Looking through phosphorus-doped crystals for a given maximum gap near the Fermi level

Among 10 phosphorus-doped crystals, I searched for one with a maximum gap near the Fermi level of 1.9 eV, to within 0.1 eV, calculating candidates one by one with PBE in GPAW.

From earlier calculations I already have the change in volume per atom for every candidate, listed below.

```
candidate  crystal structure                                                              defect  change in volume (%)
SiGe                    Imm2  P-doped, −1.2% biaxial strain in the (110) plane, cell of 32 atoms                -0.086
Ge2Se3S                   C2    P-doped, +2% biaxial strain in the (100) plane, cell of 36 atoms                -0.285
AlN                 wurtzite                                           P-doped, cell of 36 atoms                 4.101
Si5GeSnC5                 R3                                           P-doped, cell of 24 atoms                 0.086
Cu3AsS4               Pmn2_1                                           P-doped, cell of 32 atoms                -1.399
Si4Ge                     Cm                                           P-doped, cell of 30 atoms                -0.725
ZnBeS2                  P3m1   P-doped, −3% biaxial strain in the (0001) plane, cell of 36 atoms                 0.402
MgZn5S6                 P3m1                                           P-doped, cell of 36 atoms                 0.468
Si5Ge3C2                  C2                                           P-doped, cell of 30 atoms                -1.506
Si3Ge2                  C2/m                                           P-doped, cell of 30 atoms                -0.690
```

Earlier results for phosphorus-doped crystals show that those with a larger change in volume per atom mostly have a larger maximum gap near the Fermi level. I use this to guide the choice.

For P-doped Si4Ge, the first candidate, I get 0.6 eV.

Too low, so I move to a larger change in volume per atom and pick P-doped MgZn5S6 (0.468 %). The result is 1.7 eV.

That is too low, so I take a crystal with a larger change in volume per atom: P-doped AlN, with 4.101 %. It gives 3.0 eV.

I am closing this search without a match. From the results so far and the rule that guided the search, the crystal I am looking for should have a change in volume per atom between 0.468 % and 4.101 %, but none of the untried candidates falls in that range. The closest result was that of P-doped MgZn5S6, at 1.7 eV.